### Which of the crystals that contain selenium has the band gap we want

We're looking through 14 crystals that contain selenium for a band gap of 0.800 eV, with a tolerance of 0.090 eV. The band gap of each candidate is calculated with PBE in GPAW as we go.

Each candidate comes with a known mean atomic mass:

\begin{tabular}{lrr}
\hline
candidate & structure & mean atomic mass (u) \\
\hline
Te5Se & C2 & 119.50 \\
KNaH2Se2 & Pm & 37.01 \\
Hg4Te2SeS & Pm & 146.07 \\
Sb4Te3Se3 & C2/m & 110.68 \\
K2CdSiSe4 & I-4 & 66.82 \\
TiMoSe2 & P-3m1 & 75.44 \\
In2CdSe4 & Aem2 & 93.99 \\
InMo3Se3 & P6\_3/m & 91.37 \\
Cs4Ga3BSe12 & P1 & 84.96 \\
LaGaSe3 & R3c & 89.11 \\
Mg3Cd3Te5Se & Cm & 93.93 \\
InCuSe2 & I-42d & 84.08 \\
CdCu2SnSe4 & I-42m & 84.26 \\
ZnBeSe2 & R3m & 58.08 \\
\hline
\end{tabular}

Because earlier results for crystals that contain selenium show a higher mean atomic mass mostly paired with a smaller band gap, the mean atomic mass guides which candidate to try.

Starting with Te5Se, we get a band gap of 0.260 eV.

Below the target. Next is Sb4Te3Se3, whose mean atomic mass is lower at 110.68 u, giving 0.000 eV.

So Sb4Te3Se3 is a step the wrong way, which tells us there's more to this than the mean atomic mass. Since the value lies below the target, LaGaSe3 follows, with its lower mean atomic mass of 89.11 u. It yields 1.800 eV.

A linear estimate from the last two results suggests a mean atomic mass of roughly 101.09 u. The nearest remaining candidate is In2CdSe4, with 93.99 u, and it gives 0.742 eV.

Here we have it: this crystal is the one we wanted.